We have 11 films with (11-20) faces that contain sulfur, and we want to find one with an ionisation energy of 6.27 eV, within 0.07 eV. The ionisation energy is calculated with LDA in SIESTA 5.4.2, one candidate at a time. The crystal structures used here were relaxed beforehand with a different method, PBE.

For each candidate, the band gap is already known from earlier calculations. The table that follows lists them.

```
candidate          crystal structure                    film  band gap (eV)
AlInS3(11-20)                    R3c                  12.7 Å            1.3
Zn3Se2S(11-20)                  P3m1                   8.0 Å            2.1
Y4CdAs4S(11-20)                  R3m                   4.5 Å            0.8
Y2Al2SO5(11-20)                    –  11 Å, S at the surface            3.0
Zn3Cd2SeS4(11-20)                R3m                   8.0 Å            2.1
Mg3Se2S(11-20)                  P3m1                   4.2 Å            3.2
LiNbS3(11-20)                    R3c                  12.6 Å            0.9
Cd2SeS(11-20)                   P3m1                   4.3 Å            2.4
Pb2SeS(11-20)                   R-3m                   8.6 Å            1.2
NaS(11-20)                  P6_3/mmc                   9.0 Å            1.3
CdHgS2(11-20)                   P3m1                   4.2 Å            2.1
```

When we choose among the candidates, a pattern from earlier results helps. In films with (11-20) faces that contain sulfur, those with a larger band gap mostly also have a higher ionisation energy.

Our first choice is Zn3Se2S(11-20), and the calculation gives 6.15 eV. Too low, so next comes Cd2SeS(11-20) with a larger band gap of 2.4 eV, giving 6.30 eV. This matches the target of 6.27 eV, so this crystal is the one we were looking for. The search took two runs.